Which of 11 crystals that contain palladium had a maximum lasting d-shell moment of 2.7 μB, within 0.2 μB? To find out, we calculated the maximum lasting d-shell moment of one candidate at a time, using PBEsol+DMFT in w2dynamics 1.1.5 on the bands of Quantum ESPRESSO 7.5. Before these calculations, the crystal structures had been relaxed with PBEsol. The DMFT results are for the paramagnetic state at 600 K. We began by looking up the maximum instantaneous d-shell moment of each candidate, which earlier calculations had already provided. These values are collected here.

```
candidate,max. instantaneous moment of a d shell (μB)
Fe2CoPd (I4/mmm),2.63
HgPdS2 (P3m1),0.99
Fe2Ni2Pd5Si (P4/mmm),2.91
Fe2Ni3Pd3 (Pm),2.77
Co5Pd3 (Amm2),1.82
MnInPd2 (Heusler),4.05
NiPd2Sn (P4/mmm),0.99
MnPd5 (Cmmm),4.17
AgPd3 (Cmmm),0.69
HfAlPd2 (I4/mmm),0.79
FeCo2Pd (P4/mmm),2.70
```

We used a trend seen in earlier results for crystals that contain palladium: those with a larger maximum instantaneous d-shell moment mostly had a larger maximum lasting d-shell moment. This guided which candidate we picked.

1. We began with AgPd3 and obtained a maximum lasting d-shell moment of 0.1 μB.
2. We were below the target. Following the rule of thumb, we tried Fe2Ni3Pd3, whose maximum instantaneous d-shell moment of 2.77 μB is larger. The result was 2.5 μB.

Since this matched the target of 2.7 μB closely enough, we had found the crystal we wanted.